Which of the crystals of space group C2/m has the wanted minimum direct gap

One candidate at a time, PBE calculations in GPAW give the minimum direct gap of 12 crystals of space group C2/m until one reaches 3.1 eV, within 0.2 eV.

The formation energy of every candidate is known from earlier calculations and listed below.

```
candidate	formation energy (eV/atom)
LuAlO3	-3.07
YAl3O6	-3.01
Sc2AlN3	-1.58
LuAlSe3	-1.23
Si3CO8	-1.65
TiPt2SnS8	-0.55
Na2MgSnSe4	-0.90
SnPb5Se2S4	-0.52
Mg6ZnSnSe8	-1.00
Mg4SiSnO8	-2.42
LaTaPb2O6	-2.28
LuAlS3	-1.47
```

For crystals of space group C2/m, a higher formation energy has mostly come with a smaller minimum direct gap in earlier results, and the choice uses this.

The first candidate is YAl3O6. Its minimum direct gap comes out as 4.5 eV. Above target, so LaTaPb2O6 is chosen for its higher formation energy of −2.28 eV/atom. It yields 2.0 eV. A straight line through the last two results puts the target at a formation energy of about −2.60 eV/atom. Closest among those left is Mg4SiSnO8 (−2.42 eV/atom), which gives 3.0 eV. That matches 3.1 eV within the tolerance, so this is the crystal.